Among 15 crystals that contain gallium, one is sought whose transverse speed of sound lies within 0.06 km/s of 3.55 km/s. Candidates are calculated one after the other, using PET-OMat-S in UPET.

The table lists the volume per atom of each candidate, taken from earlier calculations.

| candidate | structure | volume per atom (Å³) |
|---|---|---|
| MgGaB2C2 | Pmm2 | 10.9 |
| AlGa2Sb2P | P3m1 | 27.0 |
| Sc3Al3Ga2Ru | P-62m | 17.8 |
| Ga5Sb2P3 | R3m | 24.4 |
| Ga4Co6Ge3Sn | C2 | 13.9 |
| MgMn6Al2GaAs3 | P-6m2 | 14.4 |
| Ga4Ag2As2SeS3 | C2 | 23.4 |
| Al3GaSb3As | R3m | 28.4 |
| ScAlGa2In2N6 | Cm | 13.4 |
| Ga2B2SbP3 | Fmm2 | 17.5 |
| AlGaInSb3 | P3m1 | 32.3 |
| Sr2GaSbO6 | Fm-3m | 12.7 |
| GaIn2SbAs2 | Imm2 | 29.7 |
| Al2Ga3Sb3N2 | Cm | 20.5 |
| AlGaInAs3 | Pmm2 | 25.6 |

Among crystals that contain gallium, those with a larger volume per atom mostly have a lower transverse speed of sound. The search uses this as a guide. Starting with AlGaInAs3 gives 2.62 km/s. Below the target. The search turns to MgMn6Al2GaAs3, whose volume per atom is 14.4 Å³, a smaller value. Its result is 3.35 km/s. The last two points, joined by a straight line, reach the target near a volume per atom of 11.3 Å³. MgGaB2C2 is the nearest candidate left (10.9 Å³). It gives 4.01 km/s. By a straight line through the last two results, the target lies at a volume per atom of about 13.3 Å³. Among those not yet calculated, ScAlGa2In2N6 is closest, with 13.4 Å³. Its result is 3.53 km/s. That is close enough to 3.55 km/s. This crystal is the one looked for.